We ask which of 10 crystals of four elements has a minimum direct gap of 3.934 eV, within 0.100 eV. The minimum direct gap is calculated with LDA in Quantum ESPRESSO, one candidate at a time. The crystal structures entering these calculations had been relaxed with PBEsol in a prior step. We start from the mean atomic mass of the candidates, which is known and listed here.

<table>
<tr><th>candidate</th><th>structure</th><th>mean atomic mass (u)</th></tr>
<tr><td>Mg3HgSeS3</td><td>P3m1</td><td>56.1</td></tr>
<tr><td>BaSrZr2O6</td><td>Pmm2</td><td>50.3</td></tr>
<tr><td>LaScAl2O6</td><td>P-3m1</td><td>33.4</td></tr>
<tr><td>Li2AlGaO4</td><td>C2/m</td><td>21.8</td></tr>
<tr><td>Al4Ga4SbAs7</td><td>Pm</td><td>64.6</td></tr>
<tr><td>ScAlIn2N4</td><td>Pm</td><td>44.7</td></tr>
<tr><td>ZrHfTi2O8</td><td>P422</td><td>41.1</td></tr>
<tr><td>Y2ScInN4</td><td>C2/m</td><td>49.2</td></tr>
<tr><td>AlIn2AsP2</td><td>I-4m2</td><td>65.6</td></tr>
<tr><td>ZrTiPb2O6</td><td>I4mm</td><td>64.9</td></tr>
</table>

Earlier results give a useful pointer here: among crystals of four elements, those with a higher mean atomic mass tend, in most cases, to have a smaller minimum direct gap.

Starting with Mg3HgSeS3, we obtain a minimum direct gap of 1.056 eV. This is too low, so a crystal with a lower mean atomic mass is chosen next: LaScAl2O6, with a mean atomic mass of 33.4 u. It gives 3.869 eV. Since this result falls within the tolerance, this is the crystal that was sought, found after two runs.